At which strain along [001] under uniaxial stress does Al2Au (antifluorite) have a uniaxial stress of 0.58 GPa, within 0.10 GPa? To find out, we run PBE calculations in SIESTA 5.4.2 at several settings. Calculations are available only at -1.5, -0.75, +0.75 and +1.5 %, so the answer has to be chosen from among these settings.

The first run, at +1.5 %, gives 1.07 GPa. As the value we have is too high, we use the fact that more stretching needs more tensile stress to decide where to go next. This points to -0.75 %, for which the calculation gives -0.51 GPa. A linear estimate based on the last two runs gives about +0.80 %. The nearest possible setting, +0.75 %, yields 0.57 GPa. Since this lies within the tolerance of the target value, we stop here, having made three runs in total.